For HfNbPb2O6 (P4/mmm), the question is which shear strain between [110] and [001] gives a density of states near the Fermi level of 0.375 states/eV per atom, within 0.006 states/eV per atom. Calculations with PBE, run in Quantum ESPRESSO 7.5, are used to answer it. Calculations are available only at the following settings: 0, +2.25, +4.5 and +6.75 %.

The first run, at 0 %, gives 0.389 states/eV per atom. The search began at one boundary of the settings, where the value proved too high. Moving to the only side left, it tries +2.25 % and finds 0.359 states/eV per atom. No available setting meets the target. Of the neighbouring settings 0 % and +2.25 %, whose results bracket 0.375 states/eV per atom, neither is close enough, and 0 % comes nearest with 0.389 states/eV per atom. Linear interpolation between them puts the target at about +1.1 %.